# Crystals of space group C2/m: search for a prescribed density of states near the Fermi level

Calculations with optB86b-vdW in VASP 6.6.1 are carried out on 12 crystals of space group C2/m, one at a time, to find one with a density of states near the Fermi level of 0.579 states/eV per atom, within 0.010 states/eV per atom. All calculations were performed on structures that had been relaxed beforehand with r2SCAN. The mean atomic mass is already known for each candidate and is listed in the following table.

```
candidate	mean atomic mass (u)
Hg4Te2SeS	146.07
W2Mo3	131.11
Ta2Nb3N5	71.07
RuSe4	83.39
WP2	81.93
WAs2	111.23
NbWGe4	94.54
Nb2Mo3	94.73
OsSe4	101.22
Al5Ag	40.46
MoP2	52.63
Ta2Nb3As5	101.52
```

Among crystals of space group C2/m, a higher mean atomic mass has mostly been found together with a higher density of states near the Fermi level in earlier results, and the search is directed accordingly.

1. Starting with Nb2Mo3, the result obtained is 0.557 states/eV per atom.
2. Since the result falls short of the target, the next candidate should have a higher mean atomic mass. OsSe4, at 101.22 u, is selected and yields 0.327 states/eV per atom.
3. The calculation for OsSe4 moves the result away from the target. Since this contradicts the rule of thumb, the mean atomic mass cannot be the only relevant factor. The search proceeds with the remaining candidates. Being below the target, this result points to a crystal with a higher mean atomic mass. W2Mo3, whose mean atomic mass is 131.11 u, gives 0.580 states/eV per atom.

This crystal meets the criterion, and no further candidates need to be examined.